## Tuning the volume per atom of PbO2 (rutile) by pressure

Goal: find the pressure at which PbO2 (rutile) has a volume per atom of 13.482 Å³, within 0.030 Å³. We use r2SCAN calculations in GPAW. The data set covers 0, 1.5, 3 and 6 GPa and no other settings.

The first run, at 1.5 GPa, gives 13.868 Å³. So far the result is too high. We know that pressure lowers the volume per atom. This points to 6 GPa, which gives 13.481 Å³. This matches the target of 13.482 Å³ within the tolerance. The search stops after two runs. For exactly 13.482 Å³, interpolation between the runs gives about 5.99 GPa.